The aim is to find the share of Mg replaced by Zn at which MgSiO3 (C2/c) has a volume per atom of 14.018 Å³, within 0.200 Å³. The volume per atom is calculated with PBEsol in VASP. Calculations are available only at 0, 25, 50, 75 and 100 %.

The first run, at 50 %, gives 10.953 Å³.

This falls short of the target. A second run at 75 % is needed to find the direction, and it gives 11.040 Å³.

The change was in the right direction, though too small, so 100 % is tried next, with 14.069 Å³.

This meets the target of 14.018 Å³ within the tolerance, and no further runs are needed.

Interpolating between the runs gives about 99.6 % for exactly 14.018 Å³.